At which strain along [001] under uniaxial stress does the mean nearest-neighbour distance of TiW (Cmmm) come to 2.724 Å, within 0.002 Å? This was determined from PET-MAD-S 1.6 calculations in UPET. Within this study, runs can be made at 0, +1.2, +2.4 and +3.6 % and at no other setting.

Our initial setting of +1.2 % gives 2.739 Å. At this stage the result was too high. It is known that stretching a crystal usually moves its atoms apart, so 0 % was chosen next, giving 2.723 Å. The result agrees with the target of 2.724 Å within the tolerance, so the search stopped here.